### Finding the strain along the line at right angles to a shortest lattice vector under uniaxial stress at which ZrPtSe2S2 (single layer) reaches a set minimum direct gap

For ZrPtSe2S2 (single layer), the strain along the line at right angles to a shortest lattice vector under uniaxial stress is sought that brings the minimum direct gap to 0.861 eV, within 0.008 eV, using revPBE calculations in GPAW. The geometries used here were relaxed with PBE in an earlier step. Only the settings 0, +0.75, +1.5 and +3 % can be computed.

A first calculation at 0 % returns 0.918 eV. An extreme setting was tried first and returned a value above the target. The search continues on the one side left, with +1.5 %, which gives 0.875 eV. The last step went the right way but not far enough. The next run, further on at +3 %, gives 0.837 eV. The settings +1.5 % and +3 % are neighbours, and the target of 0.861 eV falls between their results. Neither is within tolerance. The best available is +1.5 %, with 0.875 eV. Interpolation between the two suggests about +2.05 %.